The question for Y2ScInN4 (C2/m) is at which strain along [001] under uniaxial stress its maximum zone-centre phonon frequency without LO shift reaches 573.9 cm⁻¹, within 0.9 cm⁻¹. We answer it with PBEsol calculations in the unnamed plane-wave code. We can run the calculations at -2.4, -1.2, 0, +1.2 and +2.4 % and at no other settings.

We start at 0 % and get 569.1 cm⁻¹. Since the result is too low and a single run gives no direction, we add a run at +1.2 %, which gives 565.2 cm⁻¹. A straight line through the last two runs reaches the target at about −1.5 %. The nearest available setting is −1.2 %, which gives 574.0 cm⁻¹. That is inside the tolerance, so the search stops here after three runs.